**The strain along [110] under uniaxial stress required for a chosen minimum direct gap in SiO2 (rutile)**

At which strain along [110] under uniaxial stress does the minimum direct gap of SiO2 (rutile) come to 5.463 eV, to within 0.020 eV? We answer this question with PBEsol calculations in Quantum ESPRESSO. Calculations are available only at the following settings: -2, -1, 0, +1 and +2 %.

The first run, at 0 %, gives 5.372 eV. This value is too low. One run alone cannot show which way to go, so we next calculate at -2 %, with the result 5.532 eV. Drawing a straight line through the two most recent points, we expect the target at roughly -1.1 %. The closest setting we can use is -1 %. It gives 5.456 eV. The result therefore meets the target within the tolerance. In total, three runs were needed.